The task is to find, among 12 crystals that contain gallium, a crystal whose band gap is 2.04 eV within 0.10 eV. The calculations use LDA in GPAW. They are done one candidate at a time.

Previous calculations already give one property for each candidate. That property is the mean nearest-neighbour distance. The table shows it.

| candidate | mean nearest-neighbour distance (Å) |
|---|---|
| GaP (P6_3/mmc) | 2.247 |
| GaSbP2 (P-4m2) | 2.437 |
| Ga4Se3S (P3m1) | 2.409 |
| Al2GaPN2 (P3m1) | 1.987 |
| Ga2InSb3 (Imm2) | 2.641 |
| Al2GaInO6 (R3) | 1.920 |
| Ga2CuIr (Heusler) | 2.585 |
| GaCuTe2 (I-42d) | 2.534 |
| Al2GaSb2P (Imm2) | 2.451 |
| GaAlP2 (I-42d) | 2.352 |
| Ga2S3 (I4_1md) | 2.249 |
| YAl2GaN4 (P3m1) | 1.939 |

For crystals that contain gallium, mean nearest-neighbour distance and band gap tend to move in opposite directions. A larger mean nearest-neighbour distance mostly means a smaller band gap. This trend steers the search. First candidate: Ga2CuIr, with a band gap of 0.00 eV. The last result is too low. So the next candidate has a smaller mean nearest-neighbour distance: GaP, at 2.247 Å. It gives 0.19 eV. The result is too low. Al2GaInO6 has a smaller mean nearest-neighbour distance, namely 1.920 Å. It comes out at 3.35 eV. Drawing a straight line through the last two results gives about 2.056 Å for the mean nearest-neighbour distance. Of those left, Al2GaPN2 (1.987 Å) is nearest: 0.00 eV. Linear estimate from the last two results: mean nearest-neighbour distance about 1.946 Å. Closest remaining candidate YAl2GaN4 (1.939 Å) gives 1.99 eV. This crystal is the one sought. The search took five runs.